Search over strain along [111] under uniaxial stress for a target band gap in GaN (zinc blende)

Goal: find the strain along [111] under uniaxial stress at which the band gap of GaN (zinc blende) reaches 1.663 eV, within 0.005 eV. Calculations with PBE in PySCF are used to answer this. Structures were relaxed beforehand with PBEsol. Runs can be done at 0, +0.5, +1 and +1.5 % only.

A first run is made at 0 % and gives 1.737 eV. With the starting run at the edge of the range and its value too high, all remaining candidates lie on one side. Result for +1 %: 1.666 eV. This meets the tolerance. Search finished.